The aim is to identify, among 11 crystals that contain iridium, a crystal with a transverse speed of sound of 3.229 km/s within 0.060 km/s, calculating the transverse speed of sound of one candidate after another with r2SCAN in VASP. For each candidate the volume per atom is already known from earlier calculations, and these values are collected in the following table.

```
candidate     structure  volume per atom (Å³)
IrO2           I4_1/amd                12.256
GaIr          CsCl type                13.897
IrPb          NiAs type                21.104
IrSbS             P2_13                18.675
Ga2CoIr          P4/mmm                13.022
CoIr3        Cu3Au type                13.363
IrO2               Pa-3                 9.816
TaIr3        Cu3Au type                14.886
ThIr               Cmcm                23.487
Ti2Co3Ir3          R-3m                12.982
Al2Ir      antifluorite                16.690
```

The choice is guided by earlier results for crystals that contain iridium, in which the transverse speed of sound mostly falls as the volume per atom rises.

The first candidate is Ti2Co3Ir3, with a calculated transverse speed of sound of 3.312 km/s. To bring the result down, a crystal with a larger volume per atom is needed, and CoIr3, with a volume per atom of 13.363 Å³, gives 3.239 km/s. This meets the target of 3.229 km/s within the tolerance, so this crystal is the match, after two runs.